The aim of this series of runs is to find the biaxial strain in its plane at which the minimum direct gap of BN (single layer) reaches 4.143 eV, within 0.010 eV. Each run is a GFN1-xTB calculation in tblite 0.8.0. Runs can be carried out at 0, +0.8, +1.6 and +2.4 % and at no other settings.

At 0 %, the starting point, the calculation yields 4.208 eV. The search began at one end of the settings, where the result turned out too high. Only one direction was left open after that, and the following run, at +0.8 %, gave 4.143 eV. This meets the target of 4.143 eV within the tolerance, and the search stopped after two runs in total.